What biaxial strain in the (110) plane brings the volume per atom of Cu (fcc) to 11.85 Å³? We accept anything within 0.04 Å³ and find it with EAM calculations in LAMMPS 22 Jul 2025. Keep in mind that runs are possible only at -3, -1.5, 0, +1.5 and +3 %, and at no other setting.

We begin at 0 %, which gives 12.04 Å³.

The value so far is too high. We know that stretching a crystal usually gives it more volume, so the next setting should be on the side this points to. That is -1.5 %, and it gives 11.83 Å³. This result is close enough to the target of 11.85 Å³, which ends the search.